### Selection of a crystal by bulk modulus from crystals of three elements

The question is which of 14 crystals of three elements has a bulk modulus of 72.04 GPa, within 3.00 GPa. The bulk modulus is calculated with LDA in CP2K, one candidate at a time.

The table below lists the candidates together with their volume per atom, taken from earlier calculations.

| candidate | volume per atom (Å³) |
|---|---|
| CsKTe (half-Heusler) | 49.4 |
| AlInP2 (P3m1) | 22.3 |
| CaPbO3 (R-3) | 13.8 |
| TiMoS4 (P-6m2) | 17.2 |
| Al2PN (P3m1) | 14.6 |
| Pb2SeS (R-3m) | 25.8 |
| InAlN2 (R-3m) | 10.2 |
| Hg4SeS3 (P-43m) | 25.6 |
| AlIn3P4 (P-4m2) | 23.6 |
| Ga3InS4 (P3m1) | 21.7 |
| GaIn3Sb4 (P-43m) | 32.2 |
| Pb2SeS (P4/mmm) | 25.8 |
| Si5Ge3Sn2 (R3m) | 22.5 |
| Al2InP3 (I-4m2) | 21.5 |

Among crystals of three elements, a larger volume per atom has in earlier results mostly gone with a lower bulk modulus, which served as a guide in choosing the next candidate.

The search begins with CaPbO3, which gives 122.91 GPa. This is too high, so a crystal with a larger volume per atom is taken next: Si5Ge3Sn2, with a volume per atom of 22.5 Å³. It gives 71.60 GPa. Its result meets the target of 72.04 GPa within the tolerance, which identifies it as the crystal sought.